The question for La2Ti2O7 (Fd-3m) is at which biaxial strain in the (110) plane its volume per atom reaches 13.044 Å³, within 0.020 Å³. We answer it with r2SCAN calculations in VASP 6.6.1. For this study, runs are limited to 0, +1, +2 and +3 %, with nothing in between.

The first run, at 0 %, gives 12.892 Å³.
So far the result is too low. We know that stretching a crystal usually gives it more volume, so that points to +2 % as the next setting. It gives 13.219 Å³.
From the last two runs, a linear estimate lands at about +0.9 %. The closest setting we can use is +1 %. Result: 13.053 Å³.
Good enough: it is inside the tolerance band around 13.044 Å³, so no further runs are needed.

The table below lists every run from this memo in the order it was carried out.

| strain (%) | volume per atom (Å³) |
|---|---|
| 0 | 12.892 |
| 2 | 13.219 |
| 1 | 13.053 |